A search among crystals that contain sulfur for a target effective hole mass

The question considered here is which of 8 crystals that contain sulfur reaches an effective hole mass of 0.35 mₑ to within 0.01 mₑ. Calculations in VASP 6.6.1 with mTASK address it, candidate by candidate. The crystal structures used in these calculations had previously been relaxed with PBEsol.

The following table lists the band gap of the candidates, taken from earlier calculations.

| candidate | band gap (eV) |
|---|---|
| Ga2AgAuS4 (P222_1) | 1.5 |
| Mg2Zn3CdS6 (P31m) | 4.3 |
| GaAuS2 (I-42d) | 0.8 |
| Ga2AgAsSeS (C222_1) | 1.2 |
| Zn3Al3AsP2S3 (Cm) | 3.5 |
| Ga2AgAuS4 (I-4) | 1.5 |
| Zn3Al3As2PS3 (Cm) | 3.2 |
| ZnAg2SiS4 (I-4) | 3.3 |

Earlier results for crystals that contain sulfur show that those with a larger band gap mostly also have a larger effective hole mass. This tendency guides the choice of candidates here. For Zn3Al3As2PS3, the first crystal considered, the effective hole mass comes out as 0.37 mₑ. The result is above the target, which points to a crystal with a smaller band gap. For Ga2AgAuS4 (P222_1), with a band gap of 1.5 eV, the value obtained is 0.57 mₑ. Against the expected tendency, Ga2AgAuS4 (P222_1) takes the value further from the target. Evidently, the band gap does not determine the outcome on its own. Since the result exceeds the target, the next candidate is chosen with a smaller band gap. This is GaAuS2, with a band gap of 0.8 eV, and its calculation yields 0.35 mₑ. The deviation from the target lies within the tolerance. This crystal is accordingly the one sought, found after three runs.